Which of 15 films that contain germanium has a work function of 4.610 eV, within 0.030 eV? The work function is calculated for one candidate at a time, with PBEsol in VASP. Earlier calculations provide the mean nearest-neighbour distance of every candidate. The values are shown below.

| candidate | crystal structure | film | mean nearest-neighbour distance (Å) |
|---|---|---|---|
| LaCuGe(11-20) | P6_3/mmc | 8.6 Å | 2.610 |
| NbGe2(001) | I4/mmm | 12.7 Å | 2.668 |
| W5Si5Ge3C2(100) | – | 8 Å, C at the surface | 2.378 |
| CrGeTe2(001) | Pnnm | 4.0 Å | 2.711 |
| GeC(001) | rock salt | 6.5 Å | 2.146 |
| Li2CdGe2Sn(11-20) | R3m | 6.7 Å | 2.690 |
| TiGe2(010) | – | 11 Å, Ge at the surface | 2.594 |
| In3Ni5Ge2(10-10) | – | 8 Å, Ge at the surface | 2.516 |
| CoRuSiGe(001) | P2_1 | 14.1 Å | 2.346 |
| Si3GeC2(100) | I-4m2 | 4.9 Å | 1.950 |
| NiPdSiGe(100) | Pmn2_1 | 6.7 Å | 2.314 |
| RhGe(001) | Pnma | 6.5 Å | 2.436 |
| Ni2SiGe(110) | Pmm2 | 6.8 Å | 2.331 |
| MoGe2(100) | Pnma | 9.5 Å | 2.572 |
| NiPdGe(100) | P4/nmm | 5.4 Å | 2.378 |

In the earlier results for films that contain germanium, the work function was mostly smaller for crystals whose mean nearest-neighbour distance is larger. This trend guided the order in which candidates were examined. The search begins with LaCuGe(11-20), which gives 3.465 eV. Since the value is too low, a candidate with a smaller mean nearest-neighbour distance is chosen. Si3GeC2(100) (1.950 Å) gives 4.963 eV. A straight line through the last two results puts the target at a mean nearest-neighbour distance of about 2.106 Å. Of the remaining candidates, GeC(001) comes closest with 2.146 Å, and it gives 4.798 eV. A crystal with a larger mean nearest-neighbour distance is required, as the last value is too high. NiPdSiGe(100), whose mean nearest-neighbour distance is 2.314 Å, yields 4.629 eV. The target 4.610 eV is thereby met, so this crystal was taken as the one looked for.